The work function of 12 films with (100) faces that contain calcium is calculated one by one with r2SCAN (unnamed code) until one reaches 2.85 eV within 0.05 eV. Mean nearest-neighbour distance for each candidate, from earlier calculations:

| candidate | crystal structure | film | mean nearest-neighbour distance (Å) |
|---|---|---|---|
| CaCu2O3(100) | Pmmn | 6.1 Å | 1.9128 |
| CaNiGe(100) | P4/nmm | 10.3 Å | 2.5175 |
| Sr2Ca2BiSbO(100) | I4mm | 11.9 Å | 2.7441 |
| BaSrCa2Sb2O(100) | I4mm | 7.2 Å | 2.7679 |
| CaRuO3(100) | Pnma | 8.3 Å | 2.0045 |
| CaZnNiP2(100) | I-4m2 | 5.8 Å | 2.4153 |
| Ca5Zn4Co6Si10(100) | – | 10 Å, Zn at the surface | 2.4312 |
| Ca5Co6Ni4Si10(100) | – | 10 Å, Ni at the surface | 2.3735 |
| SrCaSb(100) | I4/mmm | 7.2 Å | 3.2788 |
| Sr2Ca2Bi2O(100) | Imm2 | 7.2 Å | 2.7108 |
| CaVO3(100) | Pnma | 10.6 Å | 1.9277 |
| BaCa5(100) | C2/m | 9.8 Å | 3.8954 |

Previous results for films with (100) faces that contain calcium: larger mean nearest-neighbour distance, mostly smaller work function. Used to order the candidates.

The first candidate, Sr2Ca2Bi2O(100), gives 3.34 eV.

Above target, so larger mean nearest-neighbour distance next: SrCaSb(100), mean nearest-neighbour distance 3.2788 Å, gives 2.89 eV.

This crystal fits. No further candidates checked.